Search among crystals of the Cu3Au type for a wanted product of resistivity and mean free path

The question was which of 11 crystals of the Cu3Au type would give a product of resistivity and mean free path of 20.19 ×10⁻¹⁶ Ω m², with a tolerance of 0.20 ×10⁻¹⁶ Ω m². Candidates were calculated one after the other with PBE in Quantum ESPRESSO.

The table below gives the volume per atom for each candidate, taken from calculations made earlier.

\begin{tabular}{lr}
\hline
candidate & volume per atom (Å³) \\
\hline
TaCo3 & 12.0 \\
ZrAl3 & 17.3 \\
Sr3Ca & 51.4 \\
Cu3Au & 13.5 \\
ZrHg3 & 22.0 \\
Cu3Pd & 12.8 \\
Ag3Au & 17.8 \\
Pd3Ir & 15.0 \\
CuPd3 & 14.6 \\
ZnPt3 & 15.2 \\
AgAu3 & 17.8 \\
\hline
\end{tabular}

The choice of the next candidate followed earlier results for crystals of the Cu3Au type, in which a larger volume per atom was mostly accompanied by a larger product of resistivity and mean free path.

First, Pd3Ir was calculated, giving a product of resistivity and mean free path of 4.60 ×10⁻¹⁶ Ω m².

The value fell short of the target, so the search turned to a crystal with a larger volume per atom, Sr3Ca at 51.4 Å³. The result was 20.24 ×10⁻¹⁶ Ω m².

This was the crystal we had been looking for, and the search ended there.